### Searching films that contain strontium for a target band gap

Which of 9 films that contain strontium has a band gap of 2.28 eV, within 0.09 eV? We calculated the band gap with PBEsol in the unnamed plane-wave code, one candidate at a time. We list below the mean nearest-neighbour distance of each candidate. The values come from earlier calculations.

```
candidate       crystal structure    film  mean nearest-neighbour distance (Å)
Sr2ZnBiP(010)              P2_1/m   8.9 Å                                2.576
BaSrCa8(110)                 P4/m  18.6 Å                                3.841
SrN6(010)                    Fddd   5.7 Å                                1.374
SrS3(100)                    Aea2   6.7 Å                                2.287
Sr3P2(10-10)                P-3m1   8.8 Å                                2.914
SrCaZn4P4(010)               C2/m   8.0 Å                                2.472
Sr2GaSbO6(100)               I4/m   8.3 Å                                2.019
Sr3Fe2O5(010)                Immm   3.8 Å                                2.059
Sr2FeClO3(100)             P4/nmm   3.9 Å                                2.207
```

Earlier results for films that contain strontium show that those with a larger mean nearest-neighbour distance mostly have a smaller band gap. We used this to guide the choice.

We began with Sr2FeClO3(100), which gives 0.60 eV. The value is too low. The next candidate, SrN6(010), has a smaller mean nearest-neighbour distance of 1.374 Å and gives 3.84 eV. A linear estimate places the target near a mean nearest-neighbour distance of 1.775 Å. The closest remaining candidate is Sr2GaSbO6(100), with 2.019 Å, which gives 1.20 eV. The search ends here with no result. The mean nearest-neighbour distance sought lies between 1.374 Å and 2.019 Å, as follows from the computed values and the search rule. None of the uncomputed candidates falls in this window. The closest result remains that of Sr2GaSbO6(100), at 1.20 eV, against a target of 2.28 eV.